The pressure required for the lattice parameter a of Rb5AgTe3 (P-62m) to reach 9.62 Å, within a tolerance of 0.03 Å, is located by a series of r2SCAN runs in the unnamed code. Runs could be performed at 0, 1, 2 and 4 GPa only.

An initial run at 0 GPa yields 9.81 Å. 1 GPa was tried next, because the value so far was too high and pressure usually shortens the lattice parameters. It gave 9.60 Å.

The tolerance is therefore satisfied, and the search was completed after two runs. Interpolation between the runs places a value of exactly 9.62 Å at about 0.90 GPa.